### Finding the biaxial strain in the plane normal to [001] that gives Cu2ZnSnS4 (I-4) a chosen volume per atom

The aim is to find the biaxial strain in the plane normal to [001] that brings the volume per atom of Cu2ZnSnS4 (I-4) to 20.64 Å³ within 0.02 Å³. We calculate this with PBE in the unnamed plane-wave code. We compute this quantity only at -1.12, 0, +0.88, +1.23 and +4.26 %.

A first calculation at 0 % gives 20.44 Å³.

Because stretching a crystal usually gives it more volume and the present value is too low, we choose +1.23 % as the next setting. It gives 20.63 Å³. We reach the target at +1.23 %, where the calculation gives 20.63 Å³.